## Solution: choosing the biaxial strain in its plane that gives ZrSnSe4 (single layer) its wanted mean nearest-neighbour distance

Problem: at which biaxial strain in its plane does the mean nearest-neighbour distance of ZrSnSe4 (single layer) reach 2.6698 Å, within 0.0010 Å? Calculations with PBEsol in VASP answer this. Only the following settings are available: -2.4, -1.2, 0, +1.2 and +2.4 %.

A first calculation at +1.2 % yields 2.6916 Å. The value so far is too high. Since stretching a crystal usually moves its atoms apart, the next setting is -1.2 %, which gives 2.6770 Å.

Next comes -2.4 %, the available setting nearest to -2.4 %, where a straight line through the last two runs reaches the target. It gives 2.6702 Å. The search therefore ends here, after three runs, with a result close enough to 2.6698 Å.